## Finding the strain along [001] under uniaxial stress that gives Y9Sc2InN12 (C2/m) the wanted volume per atom

Using UPET 0.3.1 with PET-OMat-S, I searched for the strain along [001] under uniaxial stress at which the volume per atom of Y9Sc2InN12 (C2/m) comes to 14.06 Å³, within 0.01 Å³. The runs are limited to the following settings: 0, +1, +2 and +3 %.

Starting point +3 %, result 14.32 Å³. Stretching a crystal usually gives it more volume. Given that the value is too high, +2 % is the sensible next setting, and it gives 14.23 Å³. A linear estimate gives about +0.1 %. The closest available setting is 0 %, with 14.05 Å³. That is within the tolerance, so the search stops here.